The strain along [001] under uniaxial stress at which Ba3Ti2SnO9 (Amm2) attains a given band gap

To determine the strain along [001] under uniaxial stress at which Ba3Ti2SnO9 (Amm2) attains a band gap of 2.777 eV, within 0.006 eV, a series of r2SCAN+rVV10 calculations was carried out in VASP 6.6.1. The atomic positions and cell shapes had been optimized beforehand with PBE. Calculations are available only at 0, +0.8, +1.6 and +2.4 %, so the search is confined to these settings.

A first run at +2.4 % produces 2.818 eV. With the first run placed at one end of the range of settings and its result too high, the remaining candidates all lay on one side, and the following run, at +0.8 %, gave 2.723 eV. The straight line connecting the two latest results crosses the target at about +1.71 %, and the nearest available choice, +1.6 %, gives 2.774 eV. This is close enough to the target of 2.777 eV, and the search ended after three runs.